## Progress report: searching crystals that contain zinc for a chosen minimum direct gap

We are looking for a crystal among 10 crystals that contain zinc whose minimum direct gap is 1.33 eV, to within 0.08 eV. Each candidate is calculated with PBEsol in FLEUR, one after the other. The crystal structures were relaxed beforehand with r2SCAN, a different method from the one used for these values. The candidates and their known mean atomic mass are listed in the table.

| candidate | mean atomic mass (u) |
|---|---|
| Zn3CdO4 (Amm2) | 47 |
| ZnS (zinc blende) | 49 |
| ZrZnO3 (R-3) | 41 |
| ZnCd2Te3 (P3m1) | 112 |
| ZnGeO3 (R-3) | 37 |
| Zn4Se3S (P3m1) | 66 |
| MgZnS2 (I-42d) | 38 |
| TiZnN2 (P3m1) | 35 |
| Zn5CdTe6 (P31m) | 100 |
| Zn3SeS2 (I-4m2) | 57 |

Within crystals that contain zinc, earlier results link a higher mean atomic mass to a smaller minimum direct gap in most cases. This relation shapes the choice of candidates.

A first run for ZnS yields 2.01 eV. The result is above the target, which points to a crystal with a higher mean atomic mass. Next is Zn4Se3S (66 u), giving 1.28 eV. This crystal meets the target within the tolerance, so no further candidates were needed after two runs.